This part of the work searches over biaxial strain in the (001) plane for ZrN (rock salt) until its volume per atom matches 12.75 Å³ to within 0.06 Å³, using PET-MAD-S 1.6 calculations in UPET 0.3.1. The available settings are -3, -1.5, 0, +1.5 and +3 %, and nothing in between can be run.

We started at -1.5 % and got 11.86 Å³. Our current value is too low, and stretching a crystal usually gives it more volume. That tells us which side to search, so the next setting was 0 %, giving 12.16 Å³. A linear estimate from the last two runs points to about +2.9 %. The nearest available setting is +3 %, and it gives 12.78 Å³. That result falls inside the tolerance, which completes the search.